To find which of 10 crystals that contain nitrogen reaches a shear modulus of 71.8 GPa (within 5.0 GPa), I ran PET-MAD-S 1.6 in UPET 0.3.1 on one candidate after another.

Here is the formation energy for each candidate, taken from earlier calculations:

| candidate | formation energy (eV/atom) |
|---|---|
| Mg3ZnSi4N8 (P1) | −1.30 |
| Al3AsN2 (P3m1) | −0.90 |
| Nb2AlN3 (C2/m) | −1.20 |
| YSc2N3 (I4/mmm) | −2.08 |
| Ti2NbCN2 (Imm2) | −1.49 |
| Zr2Mo2C3N (R-3m) | −0.56 |
| Ta2Nb3N5 (Cm) | −1.37 |
| Hf3C2N (I4/mmm) | −1.45 |
| Ge2SnN4 (Pm) | 0.02 |
| Sc2AlN3 (P4/mmm) | −1.85 |

Earlier results for crystals that contain nitrogen suggest that the shear modulus is mostly lower when the formation energy is higher. That guided my choice.

The first run, on Nb2AlN3, gives 145.1 GPa. Since the value is too high, the next choice is Zr2Mo2C3N, whose formation energy is higher at −0.56 eV/atom. The result is 110.4 GPa. This is too high, so a crystal with a higher formation energy is next: Ge2SnN4, with 0.02 eV/atom. It gives 58.4 GPa. After three runs, I have to stop here without a match. Going by the results so far and the rule I used to choose candidates, the crystal I'm after should have a formation energy between −0.56 eV/atom and 0.02 eV/atom, but none of the candidates I haven't tried yet falls in that range. The closest I got was 58.4 GPa for Ge2SnN4.